The search covers 12 crystals that contain lead, with the aim of finding a band gap of 2.15 eV (tolerance 0.20 eV). Candidates were calculated one after another with PBE0@PBE in GPAW. Structural relaxation was carried out beforehand with PBE.

The mean atomic mass of each candidate, known beforehand, is listed below.

| candidate | structure | mean atomic mass (u) |
|---|---|---|
| Pb6Te2SeS3 | P2/m | 139.5 |
| PbF2 | Pnma | 81.7 |
| SrZr2PbO6 | Pmm2 | 57.3 |
| CsSnPbI5 | Fmmm | 136.7 |
| BaHgPbSe3 | P-6 | 130.3 |
| Cd2PbSe2S | Imm2 | 103.7 |
| LaTaPb2O6 | Amm2 | 83.0 |
| BaHf2PbO6 | P4/mmm | 79.8 |
| BaSr2Hf4PbO12 | I4/mmm | 71.3 |
| CsTlPb2F6 | R3 | 86.6 |
| Ca2PbF6 | P-3m1 | 44.6 |
| Pb6Te5O | C2/m | 158.1 |

Among crystals that contain lead, a higher mean atomic mass has mostly gone with a smaller band gap in earlier results, and the selection was made accordingly.

Starting with LaTaPb2O6, the band gap comes out as 4.64 eV. The result is too high. The next candidate, BaHgPbSe3, has a higher mean atomic mass (130.3 u) and gives 2.07 eV. The result matches the target of 2.15 eV within the tolerance, so this is the crystal sought.